**Locating a crystal with a chosen density among crystals that contain lithium**

Which of 11 crystals that contain lithium has a density of 5.00 g/cm³, within 0.20 g/cm³? We answer this by calculating one candidate at a time with r2SCAN in VASP. Before the search, the mean atomic mass of each candidate is available. The values are these:

```
candidate,structure,mean atomic mass (u)
LiHg2Si2,P4/mbm,93
LiHS,Ama2,13
NaLiMg2F6,Amm2,19
LiAlSi,half-Heusler,21
Na4Li8Hg3Pb,Pm-3m,60
LiZnC12,P6/mmm,15
Li2ScAsS4,C2/m,33
Li2InCd,Heusler,60
Rb2Li2SeS,P2_1/m,49
LiAuSb,P4_222,109
LiCdAg2,Heusler,84
```

The choice is guided by earlier results for crystals that contain lithium. In those, crystals with a higher mean atomic mass mostly show a higher density. Run 1: LiHS, which gives 1.42 g/cm³. That is too low, so a crystal with a higher mean atomic mass is next: Na4Li8Hg3Pb, with a mean atomic mass of 60 u. It gives 4.88 g/cm³. Hence this crystal is the one we set out to find, and the search ends.